For MgHgO2 (R-3m), the shear modulus depends on share of Mg replaced by Ca. The aim is a value of 29.8 GPa, within 0.6 GPa. The calculations are done with r2SCAN in the unnamed plane-wave code. The settings at which a calculation may be performed are restricted to 0, 33.3, 66.7 and 100 %.

At 100 %, the first run yields 16.9 GPa. The first value was too low. It came from a setting at the end of the range. Every other setting lies on the same side. We try 33.3 % and get 25.6 GPa.

A linear estimate puts the target near 1 %. The nearest setting available is 0 %. There the result is 29.7 GPa. The value is close enough to the target. No further runs are needed.